Shear strain between [0001] and [1-100] needed for a given mean nearest-neighbour distance in ScInN2 (R-3m)

This search looks for the shear strain between [0001] and [1-100] at which the mean nearest-neighbour distance of ScInN2 (R-3m) comes to 2.258 Å, to within 0.002 Å. PBEsol calculations, run in GPAW 26.7.0. The available settings are 0, +1.8, +3.6 and +5.4 %, and no others can be run.

At +5.4 % the result is 2.212 Å. Starting at an end of the range gave a value that was too low. That leaves settings on one side only. The next run uses +3.6 % and gives 2.228 Å.

The last two runs put the target at about +0.2 % on a straight line. The closest setting, 0 %, gives 2.259 Å. This result is close enough to 2.258 Å, and the search ends.